Aim of these runs: find the biaxial strain in the (10-10) plane at which the mean nearest-neighbour distance of ZnHgS2 (P3m1) comes to 2.3834 Å within 0.0008 Å. Method: PBEsol, program: GPAW 26.7.0. Runs are possible at -1, -0.5, 0, +0.5 and +1 % only, so I have to work with those points.

I start at 0 %, which gives 2.3769 Å. The value so far is too low. Since stretching a crystal usually moves its atoms apart, I moved to +0.5 %, which gives 2.3801 Å. Taking the last two points as a straight line puts the target at roughly +1.02 %, so I go to +1 %, the nearest setting. It gives 2.3835 Å. That is within the tolerance, so I stop here after three runs.